Calculations with PBEsol in VASP 6.6.1 are used to find the biaxial strain in the (001) plane at which BAs (zinc blende) has a mean nearest-neighbour distance of 2.085 Å, to within 0.002 Å. No settings other than -1.5, 0, +1.5 and +3 % were considered in the runs.

A first run at 0 % gives 2.069 Å. It is known that stretching a crystal usually moves its atoms apart. As the current value is too low, +1.5 % is run next and gives 2.084 Å. With this, the tolerance is satisfied. In total, two runs were made.